# Finding the biaxial strain in the (0001) plane that gives CuScO2 (P6_3/mmc) the minimum direct gap we want

At which biaxial strain in the (0001) plane does CuScO2 (P6_3/mmc) reach a minimum direct gap of 3.449 eV, within 0.007 eV? We answer that by running G0W0@PBE calculations in VASP. For the structures, we started from ones relaxed with PBEsol. Keep in mind that the choices are -3, -2, -1 and 0 %. We can't do a run at any other setting.

Starting at −2 %, we get 3.505 eV. That's too high, and from one run we can't tell which way to go, so we try −3 %. It gives 3.448 eV. That's within the tolerance of the target, so we can stop here.